# Picking a crystal by band gap from crystals of three elements

I go through 13 crystals of three elements one by one, calculating the band gap with G0W0@r2SCAN in VASP 6.6.1, until one is within 0.200 eV of 1.381 eV. Structure relaxation was done earlier, with PBEsol.

I already have the mean atomic mass for each of them:

| candidate | structure | mean atomic mass (u) |
|---|---|---|
| Si3GeO8 | Cmmm | 23.74 |
| AlAgO2 | I-42d | 41.71 |
| ScBN2 | P3m1 | 20.95 |
| Al2BAs3 | Imm2 | 48.26 |
| ZrW2O8 | C2/m | 53.35 |
| LiHS | Pmc2_1 | 13.34 |
| Si5SnN8 | I-4 | 26.51 |
| AlAgS2 | I-42d | 49.74 |
| CsPbBr3 | cubic perovskite | 115.96 |
| ZrSi3O8 | Cmmm | 25.29 |
| LiMgAs | half-Heusler | 35.39 |
| NbAlO4 | P2_12_12 | 30.65 |
| LiMgBi | half-Heusler | 80.08 |

For crystals of three elements, earlier results suggest that the band gap is mostly smaller where the mean atomic mass is higher. I pick candidates on that basis.

1. I begin with Si5SnN8 and get 5.017 eV.
2. Above target, so I go to LiMgBi, with a higher mean atomic mass of 80.08 u, and get 1.429 eV.

This is the crystal sought. Search finished after two runs.